The task is to find, among 8 crystals that contain tantalum, one with a maximum atomic spin moment of 0.777 μB, to within 0.070 μB. Each candidate needs its own PBE calculation in FLEUR MaX-R8.1. The crystal structures were relaxed with PBEsol before these calculations. The table below lists the density of states near the Fermi level of each candidate, taken from earlier calculations.

```
candidate    structure  DOS within 0.2 eV of the Fermi level (states/eV per atom)
TaVCo2          P4/mmm                                                        1.0
TaCrN2           P-6m2                                                        0.6
TaCo2      cubic Laves                                                        1.4
TaMnC            I-4m2                                                        0.6
TaVFe2          P4/mmm                                                        1.0
Ba2TaRuO6       P4/mmm                                                        0.3
TaMnGa2           Cmmm                                                        0.6
TaVTe4            P2/m                                                        0.6
```

The choice follows a trend from earlier results for crystals that contain tantalum. Where the density of states near the Fermi level is higher, the maximum atomic spin moment is mostly smaller.

You start with TaVCo2, which gives 0.377 μB.

Since the value falls short of the target, TaCrN2 comes next, with a lower density of states near the Fermi level of 0.6 states/eV per atom. It gives 0.748 μB.

That matches the target of 0.777 μB, and the search ends after two runs.